### Screening single layers for a given electron affinity

Which of 12 single layers has an electron affinity of 5.028 eV, within 0.100 eV? The electron affinity is calculated for one candidate at a time, with HSE06 in VASP 6.6.1. The crystal structures had been relaxed with PBEsol before these calculations.

The following table shows the band gap for each candidate, taken from earlier calculations.

```
candidate    band gap (eV)
TiGeO3                 2.8
AlB2N3                 4.8
Hf2PtSnS8              1.8
Hf2SnS6                1.9
ZrSnO4                 4.3
BiSb3S6                1.3
HfSnSeS3               0.9
InSb2Se4Br             1.7
AlBN2                  4.5
CoCl2                  3.9
Zr4TeSeS6              0.9
Zr8Te3Se5S8            0.7
```

For single layers, earlier results link a larger band gap with a smaller electron affinity in most cases. The choice of the next candidate followed this rule. The first candidate is ZrSnO4. Its electron affinity is 4.837 eV. The value is too low. The search moves to a smaller band gap. CoCl2, with 3.9 eV, gives 3.931 eV. Contrary to the rule of thumb, CoCl2 gives a result further from the target. The band gap does not account for everything. The search continues. We need a higher result, which points to a smaller band gap. TiGeO3, with 2.8 eV, gives 3.540 eV. For TiGeO3, the value went the wrong way. So the band gap alone does not decide the result. The search goes on. Since the result falls short of the target, BiSb3S6 follows, with a smaller band gap of 1.3 eV, and yields 4.905 eV. This is too low. A crystal with a smaller band gap is next. This is Zr4TeSeS6, with a band gap of 0.9 eV. It gives 4.999 eV. This crystal is the one sought. The search needed five runs in total.